# Films that contain zinc: which one has the wanted ionisation energy

This search covers 13 films that contain zinc. The goal is an ionisation energy of 7.1 eV, within 0.1 eV. Each candidate is calculated in turn with PBEsol in the unnamed code.

The table below lists the mean nearest-neighbour distance of each candidate. These values come from earlier calculations.

| candidate | crystal structure | film | mean nearest-neighbour distance (Å) |
|---|---|---|---|
| ZnCdTe2(010) | Cm | 6.6 Å | 2.64 |
| ZnHgTeSe(11-20) | P3m1 | 6.4 Å | 2.52 |
| MgZnO2(11-20) | R3m | 6.5 Å | 1.90 |
| Zn2CuGeO4(110) | – | 8 Å, Ge at the surface | 1.89 |
| ZnGeO3(11-20) | R-3 | 5.0 Å | 1.86 |
| ZnGa2S4(101) | I-42m | 18.6 Å | 2.26 |
| ZnCN2(110) | I-42d | 12.4 Å | 1.40 |
| Zn2CdTe3(100) | I-4m2 | 11.0 Å | 2.63 |
| ScZnInO4(11-20) | R3m | 6.8 Å | 1.97 |
| ZnSiO3(11-20) | R-3 | 7.1 Å | 1.76 |
| LaZnPO(101) | P4/nmm | 10.9 Å | 2.34 |
| Zn4CdTeSe4(100) | Imm2 | 8.2 Å | 2.44 |
| Mg3Zn2O5(110) | I4/mmm | 8.5 Å | 2.10 |

The choice of candidate relies on earlier results for films that contain zinc. In those results, the ionisation energy is mostly lower where the mean nearest-neighbour distance is larger. Candidate one is Zn2CuGeO4(110). Its calculated ionisation energy is 5.2 eV. This lies below the target. Next is ZnSiO3(11-20), whose mean nearest-neighbour distance is smaller, at 1.76 Å. Its result is 7.1 eV. The search is complete after two runs. This crystal meets the target.